Tuning the formation energy of Bi2Sb2Te3S3 (Cm) through the share of Te replaced by Se

This search aims to find the share of Te replaced by Se at which Bi2Sb2Te3S3 (Cm) attains a formation energy of -0.234 eV/atom, to within 0.003 eV/atom, using LDA calculations in CP2K. Because the runs could be performed only at 0, 33.3, 66.7 and 100 %, the search for the wanted value is restricted to these settings.

A first calculation at 100 % gives -0.274 eV/atom.

With the first run at a limit of the range and its value too low, the search could move in one direction only. It turned next to 66.7 %, and the result was -0.247 eV/atom.

The direction was right, the distance not yet sufficient, so the next run at 0 % gives -0.208 eV/atom.

A linear estimate from the last two runs points to about 44 %, so we run at 33.3 %, the closest available setting, and obtain -0.234 eV/atom.

This meets the target of -0.234 eV/atom within the tolerance, and the search stops.